Films with (010) faces: which one has the wanted electron affinity

This search covers 13 films with (010) faces. The goal is an electron affinity of 2.94 eV, within 0.09 eV. Each candidate is calculated in turn with PBE in VASP. The input structures had been relaxed with PBEsol. The table below lists the band gap of each candidate. These values come from earlier calculations.

| candidate | crystal structure | film | band gap (eV) |
|---|---|---|---|
| Si2Ge3Sn(010) | Imm2 | 18.2 Å, H-capped | 0.5 |
| LiAg2Br3(010) | Cmmm | 8.4 Å | 1.0 |
| SiGe(010) | Cm | 3.9 Å, H-capped | 2.0 |
| Cd2SnO4(010) | Pbam | 14.9 Å | 0.6 |
| Li2AlGaO4(010) | C2/m | 5.7 Å | 3.1 |
| HfTiO4(010) | P2_12_12 | 5.1 Å | 3.0 |
| HfSnO4(010) | Cmmm | 13.7 Å | 1.8 |
| SrSiN2(010) | P2_1/c | 7.3 Å | 1.9 |
| Si3Sn(010) | Fmm2 | 19.2 Å, H-capped | 0.4 |
| SnPb2TeSe2(010) | Imm2 | 9.3 Å | 0.4 |
| Na2CdCl4(010) | Pbam | 5.9 Å | 4.1 |
| Al5InP6(010) | Cm | 11.7 Å | 1.2 |
| SbPO4(010) | P2_1/m | 18.2 Å | 3.6 |

The choice of candidate relies on earlier results for films with (010) faces. In those results, the electron affinity is mostly smaller where the band gap is larger.

First, Si2Ge3Sn(010) is calculated. It gives 3.65 eV. This lies above the target. Next is Al5InP6(010), whose band gap is larger, at 1.2 eV. Its result is 4.43 eV. This goes against the rule of thumb. Al5InP6(010) moved the result away from the target. Factors other than the band gap play a part. Li2AlGaO4(010) follows, as its band gap of 3.1 eV is larger and the last result was too high. The result is 3.06 eV. The result is above the target. The next candidate should have a larger band gap. That is SbPO4(010), at 3.6 eV, which gives 3.12 eV. SbPO4(010) did not follow the tendency. Its result is further from the target. The band gap is not the whole story, and the search goes on. Since the result lies above the target, I choose a candidate with a larger band gap. It is Na2CdCl4(010) (4.1 eV), and the result is 2.94 eV. The search ends with Na2CdCl4(010), at 2.94 eV. It took five runs.